### Finding the biaxial strain in the (110) plane at which C (diamond) reaches a given minimum direct gap

Using PBE in VASP 6.6.1, we search for the biaxial strain in the (110) plane at which the minimum direct gap of C (diamond) lies within 0.04 eV of 5.32 eV. The setting cannot be varied freely here, because results can be obtained at 0, +1, +2 and +3 % and at no other values.

A first calculation at 0 % yields 5.57 eV. The value from the first run, made at an extreme setting, is too high. Because no setting lies further out on that side, the search must turn toward the others, and the next run, with +2 %, gives 5.04 eV. Drawing a straight line through the last two results, we expect the target near +0.9 %. We therefore run at +1 %, the closest setting available, and obtain 5.30 eV. That is close enough to 5.32 eV to meet the tolerance, and the search is therefore finished.